## Finding the biaxial strain in the (10-10) plane that gives Ru7B3 (P6_3mc) a desired strain normal to the plane

The question here is at which biaxial strain in the (10-10) plane the strain normal to the plane of Ru7B3 (P6_3mc) reaches −1.0 %, within 0.2 %. Calculations with r2SCAN in VASP are used to answer it. Calculations are available only at the following settings: -2, -1, +1 and +2 %.

The first run, at +2 %, gives −1.8 %.

The value so far is too low. Since a crystal that is stretched in a plane usually gets thinner across it, the next setting to try is −1 %, which gives 1.0 %.

Following a straight line through the previous two results leads to about +1.1 %, so the next run is at +1 %. It gives −0.9 %.

That is close enough to the target of −1.0 %, and the search stops.